Target: lattice parameter a of 3.9875 Å for Al5NiCuPt2 (P3m1), within 0.0030 Å. Setting to vary: pressure. Calculations with PBEsol in Quantum ESPRESSO. We can compute at 0, 1.5, 3 and 4.5 GPa and at no other settings.

At 0 GPa the value is 4.0427 Å.

So far the value is too high. We know that pressure usually shortens the lattice parameters. That points to 3 GPa, which gives 4.0055 Å.

From a straight line through the last two results: about 4.5 GPa. Nearest setting, 4.5 GPa, gives 3.9886 Å.

This is within the tolerance of the target. The search ends.

Here are the runs in the order they were done.

```
pressure (GPa),a (Å)
0,4.0427
3,4.0055
4.5,3.9886
```